### Determination of the biaxial strain in the (010) plane required for a target in-plane stress in LaBN2 (P-1)

The biaxial strain in the (010) plane at which the in-plane stress of LaBN2 (P-1) reaches 3.164 GPa, within 0.700 GPa, was determined from PBEsol calculations performed with VASP. Only the settings -3, -1.5, +1.5 and +3 % could be sampled in the calculations.

At +3 %, a value of 6.596 GPa was obtained. The value obtained so far was too high. Since more stretching needs more tensile stress, the search moved to +1.5 %, which gave 3.542 GPa. Agreement within the tolerance was thereby reached after two runs, and the search was ended.